# Worked example: searching crystals that contain silver for a given Debye temperature

Using the unnamed code and PBEsol, the Debye temperature of 9 crystals that contain silver is calculated candidate by candidate until one reaches 135 K within 10 K. For each candidate, the volume per atom from earlier calculations is listed here.

```
candidate            volume per atom (Å³)
Ti4Al5Ag (P4/mmm)                    15.8
AgGaS2 (P3m1)                        18.4
NaGa2AgTe4 (I-4)                     31.7
InAgTeSe (Pmm2)                      30.0
Ag2AuSn (P-3m1)                      18.8
Ag2SnTe2Se (Cmc2_1)                  30.5
Ag2AsPN4 (I-4)                       11.7
AlAgPtRu (F-43m)                     14.6
TlAg2I3 (Cmcm)                       34.8
```

Here we rely on earlier results for crystals that contain silver, in which a larger volume per atom mostly goes together with a lower Debye temperature. To start, we take Ag2AuSn, which gives 175 K. To bring the result down, the search picks a crystal with a larger volume per atom: InAgTeSe (30.0 Å³). It gives 165 K. To bring the value down, NaGa2AgTe4 is calculated (volume per atom 31.7 Å³, larger): 134 K. Since this crystal meets the target, the search is complete after three runs.